Which of the 13 crystals of space group Cm has a density of 5.18 g/cm³, to within 0.20 g/cm³? Calculations with PET-OMat-S in UPET answer this, taking one candidate at a time. The mean atomic mass of each candidate, known beforehand, is given in the table.

| candidate | mean atomic mass (u) |
|---|---|
| Al5In3P8 | 45.4 |
| Si5Sn2C5 | 36.5 |
| Cd6Te2SeS3 | 92.1 |
| Al3Ga2In3PN7 | 43.4 |
| GaSb2AsP2 | 75.0 |
| Si10GeC | 30.5 |
| YSc4Al2N7 | 30.1 |
| CaCu2SnSe3S | 69.4 |
| Ga5InAs3P3 | 65.1 |
| Cd3HgSe2S2 | 95.0 |
| Si9C | 26.5 |
| Al6Co2RhRu3 | 57.2 |
| Pt6Te5S | 153.4 |

Rule from earlier results, limited to crystals of space group Cm: a higher mean atomic mass mostly goes with a higher density. This rule guides the choice.

Run 1: Si10GeC, 2.70 g/cm³. Too low. Next: Ga5InAs3P3, with a higher mean atomic mass (65.1 u). Result: 4.66 g/cm³. From a straight line through the two latest results, the mean atomic mass sought is about 74.3 u, so GaSb2AsP2, whose mean atomic mass of 75.0 u is nearest among those remaining, is calculated next. It gives 4.27 g/cm³. The result for GaSb2AsP2 moved away from the target, contrary to the rule of thumb, so the mean atomic mass does not determine the outcome alone. The search continues. Since the value lies below the target, Cd6Te2SeS3 is chosen for its higher mean atomic mass of 92.1 u. It yields 5.11 g/cm³. This crystal is the one sought, and the search ends after four runs.